# Finding the crystal among cadmium-doped crystals with the wanted change in volume per atom

The aim here is to find, among 13 cadmium-doped crystals, one with a change in volume per atom of 1.23 % to within 0.20 %. Each candidate gets its own PET-OMat-S calculation in UPET 0.3.1, one after the other.

The table below collects the distance to the site's neighbours of each candidate, taken from earlier calculations.

```json
[
  {"candidate": "ZnSnO3", "crystal structure": "R-3", "defect": "Cd-doped, cell of 40 atoms", "mean distance to neighbours (Å)": 2.32},
  {"candidate": "AlAuO2", "crystal structure": "P6_3/mmc", "defect": "Cd-doped, cell of 32 atoms", "mean distance to neighbours (Å)": 2.18},
  {"candidate": "Au5Sn", "crystal structure": "R32", "defect": "Cd-doped, cell of 24 atoms", "mean distance to neighbours (Å)": 2.97},
  {"candidate": "LiAlH4", "crystal structure": "P-43m", "defect": "Cd-doped, cell of 48 atoms", "mean distance to neighbours (Å)": 1.85},
  {"candidate": "Mg2GeO4", "crystal structure": "spinel", "defect": "Cd-doped, cell of 56 atoms", "mean distance to neighbours (Å)": 2.26},
  {"candidate": "Al2AsP", "crystal structure": "R3m", "defect": "Cd-doped, cell of 32 atoms", "mean distance to neighbours (Å)": 2.59},
  {"candidate": "Zn2NiPd", "crystal structure": "Pmmm", "defect": "Cd-doped, cell of 32 atoms", "mean distance to neighbours (Å)": 2.77},
  {"candidate": "ScGa2InO6", "crystal structure": "R3", "defect": "Cd-doped, cell of 40 atoms", "mean distance to neighbours (Å)": 2.27},
  {"candidate": "MgZnGeSnO6", "crystal structure": "R3", "defect": "Cd-doped, cell of 40 atoms", "mean distance to neighbours (Å)": 2.18},
  {"candidate": "TiAlRu2", "crystal structure": "Heusler", "defect": "Cd-doped, cell of 32 atoms", "mean distance to neighbours (Å)": 2.73},
  {"candidate": "LaFe2BiO6", "crystal structure": "R3", "defect": "Cd-doped, cell of 30 atoms", "mean distance to neighbours (Å)": 2.29},
  {"candidate": "AlIn2Sb3", "crystal structure": "P3m1", "defect": "Cd-doped, cell of 36 atoms", "mean distance to neighbours (Å)": 2.82},
  {"candidate": "AlNi7", "crystal structure": "Fm-3m", "defect": "Cd-doped, cell of 32 atoms", "mean distance to neighbours (Å)": 2.58}
]
```

In earlier results for cadmium-doped crystals, those with a larger distance to the site's neighbours have tended to show a smaller change in volume per atom, and we use that to choose the next candidate. The search opens with Cd-doped AlNi7. Its change in volume per atom is 1.92 %. Too high. Going to a larger distance to the site's neighbours, we tried Cd-doped TiAlRu2 (2.73 Å) and got 1.40 %. That matches the target of 1.23 %, so this crystal is our answer and the search is done.